## Finding a match in minimum direct gap among crystals of three elements

I wanted one of 14 crystals of three elements with a minimum direct gap of 7.75 eV, within 0.10 eV. The candidates were calculated one by one with MS2 in GPAW. For the geometries, I used structures that had already been relaxed with PBE, a different method.

The mean atomic mass is already known for every candidate:

| candidate | structure | mean atomic mass (u) |
|---|---|---|
| Na3ICl2 | P-3m1 | 44.5 |
| CsPbBr3 | cubic perovskite | 116.0 |
| KMgF3 | cubic perovskite | 24.1 |
| PbSb2O6 | R-3m | 60.7 |
| Ga4SbP3 | Amm2 | 61.7 |
| LiInTe2 | I-42d | 94.2 |
| AlGa2As3 | R3 | 65.2 |
| Mg2ZnO3 | Immm | 27.0 |
| Ga5AsP4 | Imm2 | 54.7 |
| Al2AsP | C2 | 40.0 |
| ZnHgS2 | R3m | 82.5 |
| SiPbC2 | P-4m2 | 64.8 |
| TaSbS8 | P422 | 55.9 |
| Si7Ge4Sn3 | Cm | 60.2 |

Among crystals of three elements, the earlier data show mean atomic mass and minimum direct gap mostly moving in opposite directions: a higher mean atomic mass usually means a smaller minimum direct gap. The choice of candidates follows that. First up: AlGa2As3, with a minimum direct gap of 0.92 eV. Since the result is below the target, I picked a crystal with a lower mean atomic mass, Mg2ZnO3 with 27.0 u, and got 3.55 eV. That's too low, so next is a crystal with a lower mean atomic mass: KMgF3, at 24.1 u. It gives 7.79 eV. This crystal fits 7.75 eV, which means the search is over after three runs.